## A target band gap among crystals of space group Cm

Which of 11 crystals of space group Cm has a band gap of 1.603 eV? A deviation of up to 0.070 eV is accepted. The band gap is computed with r2SCAN in VASP 6.6.1, for one crystal after another. rev-vdW-DF2 was used for an earlier relaxation of the crystal structures. Each candidate's mean atomic mass is available before the search starts. The values are as follows.

```
candidate    mean atomic mass (u)
ZnSn3O4                      60.7
SnPbO2                       89.5
Cd2Si2Sb3I3                 102.7
SiTe3S                       88.6
Mg2GeSnO4                    38.0
PbTe3S                      124.4
MgGeO2                       32.2
ZnSn7O8                      64.0
GePbO2                       78.0
Mo2Te3S                     101.1
Ge7SnSe8                     78.7
```

Among crystals of space group Cm, a higher mean atomic mass mostly goes with a smaller band gap. The search uses this to choose the next candidate. The first candidate is Ge7SnSe8. Its band gap comes out as 0.855 eV. This result is too low. The next candidate therefore has a lower mean atomic mass. It is Mg2GeSnO4, with a mean atomic mass of 38.0 u. Its result is 1.490 eV. Since the value is too low, the next crystal needs a lower mean atomic mass. MgGeO2 has a mean atomic mass of 32.2 u. Its calculated value is 1.643 eV. The sought crystal has been found. No further candidates are checked.